Task: find the biaxial strain in the (001) plane at which the volume per atom of Si3Ge3Sn4 (Imm2) reaches 26.047 Å³, within 0.070 Å³. We answer this with r2SCAN calculations in VASP. The available settings are -4.5, -3, -1.5 and 0 %. No other values can be used.

First we calculate at 0 %. This gives 26.473 Å³. So far the result is too high. We use a known fact here: stretching a crystal usually gives it more volume. This points to -1.5 %, which gives 25.999 Å³.

That meets the target of 26.047 Å³. No more runs are needed. By interpolation between the runs, the value 26.047 Å³ lies at about -1.35 %.